Among 13 sheets that contain tin, the one with a work function of 6.03 eV, within 0.03 eV, is sought. Candidates are calculated one after another with PBE, using VASP 6.6.1. For each candidate, the mean nearest-neighbour distance has been determined in earlier calculations:

| candidate | mean nearest-neighbour distance (Å) |
|---|---|
| Ge2SnTeSe3S2 | 2.571 |
| TiSnSeS3 | 2.488 |
| VSnSe4 | 2.557 |
| MoSnSe2S2 | 2.500 |
| Hf2Sn2Te4SeS3 | 2.677 |
| VSn2S6 | 2.477 |
| HfSnTe2SeS | 2.711 |
| VSnSe2S2 | 2.483 |
| GeSnTe2Se2 | 2.727 |
| HfSnSeS3 | 2.582 |
| SiSnSe4 | 2.546 |
| VSnS4 | 2.425 |
| Sn4Te4Se3S | 2.795 |

The choice was guided by a trend found in earlier results for sheets that contain tin: where the mean nearest-neighbour distance is larger, the work function is mostly smaller.

The first calculation, for VSnSe2S2, yields a work function of 5.66 eV.

The result lies below the target, so VSnS4, whose mean nearest-neighbour distance is smaller at 2.425 Å, is calculated next. It yields 6.01 eV.

Its value lies within the tolerance, and it is thus the crystal sought.